### Finding the biaxial strain in the (001) plane that gives NbSbO5 (Cc) a chosen minimum direct gap

For NbSbO5 (Cc), the question is at which biaxial strain in the (001) plane the minimum direct gap reaches 2.218 eV, within 0.010 eV. Calculations with PBE in Quantum ESPRESSO 7.5 answer it one run at a time. Only the following settings can be computed: -2.4, -1.6, -0.8 and 0 %.

At -2.4 %, the starting point, the result is 2.296 eV. The first run already used a setting at one end of the available range, and its result came out too high. That leaves only settings on one side to try, so the next run uses -0.8 %. It gives 2.199 eV. The target is now enclosed by the results at -2.4 % and -0.8 %. The next step is -1.6 %, between them, which yields 2.247 eV. Here the search comes up empty. The results for -1.6 % and -0.8 % lie on either side of 2.218 eV, and there is no setting between them to try. Neither is within the tolerance, though -0.8 % is the closer one, with 2.199 eV. Joining the two results with a straight line gives an estimate of about -1.12 %.